## Setting the strain along [001] under uniaxial stress so that MnCo (CsCl type) has the required mean nearest-neighbour distance

Which strain along [001] under uniaxial stress gives MnCo (CsCl type) a mean nearest-neighbour distance of 2.4482 Å, within 0.0007 Å? Runs with PBEsol in GPAW 26.7.0 settle this. Calculations can only be run at the following settings: 0, +1.5, +3 and +4.5 %.

A first calculation at 0 % yields 2.4394 Å.

So far the result is too low, and stretching a crystal usually moves its atoms apart. This points to +3 %, where we obtain 2.4481 Å. That is close enough to the target, so we stop here.